### The mean nearest-neighbour distance as a search criterion across crystals of space group Pmm2

This search covers 13 crystals of space group Pmm2. We seek a mean nearest-neighbour distance of 2.4281 Å within 0.0500 Å. Each candidate is calculated in turn with PBE+D3(BJ) in VASP 6.6.1. Below, each candidate appears with its known mean atomic mass.

| candidate | mean atomic mass (u) |
|---|---|
| Ga3AlN4 | 36.52 |
| Ga2B2SbN3 | 40.61 |
| TiW3Te2Se6 | 110.70 |
| NbWTeS3 | 83.42 |
| AlB7N8 | 13.42 |
| GaIn5Bi5As | 146.97 |
| SrHgPBr | 99.77 |
| Zr2SiGeO8 | 34.26 |
| AlAuSeO | 79.73 |
| AlBiO3 | 56.79 |
| TaReW2S8 | 82.61 |
| SiGeP2Cl2 | 38.93 |
| B4SbN3 | 25.88 |

Among crystals of space group Pmm2, those with a higher mean atomic mass mostly have a larger mean nearest-neighbour distance, according to earlier results. The search uses this trend.

The first candidate is AlBiO3. Its mean nearest-neighbour distance comes out at 2.0019 Å. Since this is too low, a crystal with a higher mean atomic mass is taken next: SrHgPBr, with a mean atomic mass of 99.77 u, which gives 2.7678 Å. A straight line gives about 80.71 u for the mean atomic mass. Among the remaining crystals, AlAuSeO (79.73 u) is nearest. The result is 2.2366 Å. A straight line through the last two results puts the target at a mean atomic mass of about 86.95 u. Of the remaining candidates, NbWTeS3 comes nearest, at 83.42 u. It gives 2.4772 Å. It meets the target within the tolerance. The search ends after four runs.